Using PBEsol in VASP, the biaxial strain in the (001) plane is varied until the mean nearest-neighbour distance of Si5GeN8 (Pm) lies within 0.0010 Å of 1.7328 Å. The available settings were limited to -1.5, 0, +1.5 and +3 %.

The first run, at 0 %, gives 1.7419 Å.

So far the result is too high, and because stretching a crystal usually moves its atoms apart, the search moves to -1.5 %. There the calculation gives 1.7329 Å. That result lies close enough to 1.7328 Å, so no further run is needed.